Matching a wanted maximum zone-centre phonon frequency without LO shift within a set of crystals that contain copper

The task is to find, among 13 crystals that contain copper, one whose maximum zone-centre phonon frequency without LO shift is 127 cm⁻¹, within 20 cm⁻¹. Candidates are calculated one after another with MACE-MPA-0 in MACE 0.3.16.

From earlier calculations, the volume per atom of each candidate is already known:

| candidate | structure | volume per atom (Å³) |
|---|---|---|
| Ti2CuIr | P4/mmm | 14.7 |
| Zr4CoCu | I422 | 18.8 |
| Cu2SiGeO6 | R3 | 9.7 |
| CuPS2 | R3m | 19.2 |
| Mg3Cu8Pd | P-4m2 | 14.1 |
| AlCu3Ag3Sn | Pm | 16.0 |
| NiCuSn2 | P3m1 | 18.4 |
| Cu3SeO2 | P-6m2 | 13.7 |
| BaYCuRuO5 | P4mm | 13.4 |
| Li2NbCuO4 | P-6m2 | 11.8 |
| Mg3Cu5SeS7 | P3m1 | 20.4 |
| In3Cu | P4/mmm | 22.6 |
| CuAuSn2 | P-6m2 | 21.6 |

Earlier results for crystals that contain copper point to a trend. A larger volume per atom mostly comes with a lower maximum zone-centre phonon frequency without LO shift, so we pick candidates accordingly. The first candidate is CuPS2, with a maximum zone-centre phonon frequency without LO shift of 433 cm⁻¹. That result is too high, so a crystal with a larger volume per atom comes next: In3Cu, whose volume per atom is 22.6 Å³. It gives 121 cm⁻¹. This crystal meets the target, and the search ends after two runs.